Using r2SCAN+D3(BJ) in GPAW 26.7.0, I searched for the biaxial strain in the (001) plane at which the mean nearest-neighbour distance of BaAl4 (I4/mmm) equals 2.8822 Å, within a tolerance of 0.0020 Å. Runs are possible only at the following settings: 0, +1.5, +3 and +4.5 %.

A first run at 0 % gave a value of 2.8576 Å. With the result too low, I relied on the fact that stretching a crystal usually moves its atoms apart. That points towards +1.5 %, which gave 2.8696 Å. Drawing a straight line through the last two results, one arrives at about +3.1 %. The closest setting available is +3 %, and it gave 2.8817 Å. As this is within the tolerance, no further runs were needed. The search took three runs in total.